The task was to find, among 10 crystals that contain gallium, one whose minimum direct gap was 1.2 eV within 0.1 eV. Candidates were calculated one at a time with GLLB-SC in GPAW 26.7.0. The geometries used here came from an earlier relaxation with PBE.

The table gives the mean atomic mass of each candidate, known in advance.

| candidate | mean atomic mass (u) |
|---|---|
| GaInP2 (R3m) | 62 |
| Al2GaAs3 (P3m1) | 58 |
| Al7GaN8 (Pm) | 23 |
| YAl2GaN4 (P3m1) | 34 |
| AlGaCu2O4 (P-3m1) | 36 |
| Ga5BAs6 (Cm) | 67 |
| AlGa3In2N6 (Cm) | 46 |
| AlGa2In3N6 (Cm) | 50 |
| AlGaInP3 (Imm2) | 51 |
| LiGaO2 (P4/mmm) | 27 |

For crystals that contain gallium, a higher mean atomic mass had mostly come with a smaller minimum direct gap in earlier results, so the search followed that trend. The minimum direct gap of AlGaInP3, the first candidate, was 2.4 eV. Since the result was too high, we chose GaInP2, with a higher mean atomic mass of 62 u. It gave 1.2 eV. That matched the target of 1.2 eV, so the search stopped after two runs.